Band gap across crystals that contain zinc

I used r2SCAN in Quantum ESPRESSO to find which of 11 crystals that contain zinc reaches a band gap of 2.56 eV. The tolerance was 0.10 eV, and each run covered one candidate. Before these calculations, the structures were relaxed with LDA. For all candidates, the mean atomic mass is known beforehand:

```
candidate	structure	mean atomic mass (u)
Zn2CuO3	P3m1	40.4
TiZn6W	P4/mmm	78.0
MgZnO2	R-3m	30.4
Mg5ZnO6	P-3m1	23.6
Mg3ZnO4	P4/mmm	25.3
MgZn2O3	P3m1	33.8
ZnAg3	Cmmm	97.2
ZnS	zinc blende	48.7
Zn3CoAu	P3m1	90.4
MgZnO2	P3m1	30.4
LiZnN	P-43m	28.8
```

For crystals that contain zinc, earlier results link the two properties in opposite directions. Those with a higher mean atomic mass mostly have a smaller band gap. I picked candidates on that basis.

I started with Mg5ZnO6, which gives 4.51 eV. That is too high. So the next candidate has a higher mean atomic mass: ZnS, at 48.7 u. It gives 2.87 eV. The result is above the target. I moved to a crystal with a higher mean atomic mass, TiZn6W with 78.0 u. It comes out at 0.00 eV. The short answer is that the search found nothing. In total it took three runs. Based on what we computed and on the search rule, the mean atomic mass we need lies between 48.7 u and 78.0 u. I went through the candidates we had not tried yet. None of them has a mean atomic mass in that range. The best we got was 2.87 eV, for ZnS.